The aim is to find the biaxial strain in the (0001) plane that gives CuPt (R-3m) a volume per atom of 13.96 Å³, to within 0.02 Å³. Runs with PBE in CP2K 2026.2 settle the question. Runs are available only at the following settings: -1, -0.5, 0, +0.5 and +1 %.

The search starts at -0.5 %, which gives 14.04 Å³. The value so far is too high. Since stretching a crystal usually gives it more volume, the next setting to try is -1 %, and it gives 13.95 Å³. That is within the tolerance, so the search ends here. To hit 13.96 Å³ exactly, interpolation between the runs gives a setting of about -0.944 %.